Which strain along [001] under uniaxial stress gives Hf2TiN3 (C2/m) a density of 10.940 g/cm³, within 0.009 g/cm³? We find out by calculation with PBE in Quantum ESPRESSO 7.5. Only the settings 0, +1.2, +2.4 and +3.6 % are open to us.

The first run, at 0 %, gives 11.129 g/cm³. At this point the value is too high. A known fact helps here: stretching a crystal usually lowers its density. It points the search toward +1.2 %. The value for +1.2 % is 11.066 g/cm³. A linear estimate from the last two runs points to about +3.6 %. The closest setting we can use is +3.6 %. The result there is 10.940 g/cm³. That result is close enough to the target of 10.940 g/cm³. The search stops here.